The question addressed was at what share of Se replaced by S the formation energy of SbSeI (Pnma) would be -0.496 eV/atom, with a tolerance of 0.003 eV/atom. It was answered by a series of PET-MAD-S 1.6+D3(BJ) calculations in UPET 0.3.1. No settings other than 0, 25, 50, 75 and 100 % could be used for the runs.

At 75 %, the initial calculation yielded -0.525 eV/atom.

The value was below the target. To establish the direction of change, a second run was made at 25 %, and it gave -0.496 eV/atom.

The value was within the tolerance, so the search concluded after two runs.